### Selecting a candidate by formation energy from crystals that contain gallium

Using VASP with r2SCAN+D3(BJ), 8 crystals that contain gallium are screened one at a time for a formation energy of -0.656 eV/atom, within 0.060 eV/atom. For guidance, the table gives the already known mean atomic mass of every candidate.

```
candidate          mean atomic mass (u)
AlGa4InSe3S3 (Cm)                  62.8
GaAgO2 (R-3m)                      52.4
Ga2In2Sb3As (Pm)                  101.2
GaInS3 (P6_3/mmc)                  56.1
TaGaSe2S2 (Pm)                     78.8
GaTe (C2/m)                        98.7
ZnGa2SiO6 (P-6m2)                  32.9
HfZnGa2O6 (P-6m2)                  47.9
```

Within crystals that contain gallium, the mean atomic mass and the formation energy have tended to rise together: those with a higher mean atomic mass mostly have a higher formation energy. This informs the choice. The first candidate is Ga2In2Sb3As, and its formation energy comes out as -0.230 eV/atom. Next, GaTe, picked for its lower mean atomic mass of 98.7 u because the last value was too high. It returns -0.419 eV/atom. That is too high, so a crystal with a lower mean atomic mass is next: TaGaSe2S2, with a mean atomic mass of 78.8 u. It gives -0.813 eV/atom. After three runs, the search ends without a candidate. The guiding rule and the data collected place the required mean atomic mass between 78.8 u and 98.7 u, and no remaining untried candidate lies there. Closest result: TaGaSe2S2, with -0.813 eV/atom.